At what share of Ge replaced by Sn does SiGe3O8 (P2/m) have a lattice parameter b of 2.85 Å, within 0.01 Å? This is determined by calculation, using MACE-MPA-0 in MACE. Only the settings 0, 33.3, 66.7 and 100 % are available for calculation.

Starting at 66.7 %, the value obtained is 3.02 Å. This is too high, and a single run does not show which way to go, so a second run was made at 33.3 %. It gives 2.93 Å. Drawing a straight line through the two most recent results puts the target near 4 %. At 0 %, the closest available setting, the result is 2.85 Å. The search is complete after three runs: 0 %, with a value of 2.85 Å.